Our question concerns ScIn3O6 (R3): what share of In replaced by Al brings its density to 5.2 g/cm³, give or take 0.1 g/cm³? To find out, we run PBEsol calculations in the unnamed plane-wave code. The calculations in this exercise can only be run at the following settings: 0, 33.3, 66.7 and 100 %.

We begin with a run at 0 %, which gives 6.5 g/cm³. Since the first run already sat at an end of the range and came out too high, the search can only move the other way. 66.7 % gives 5.2 g/cm³. Since the value now falls within the tolerance, no further runs are needed, and the search finishes after two runs.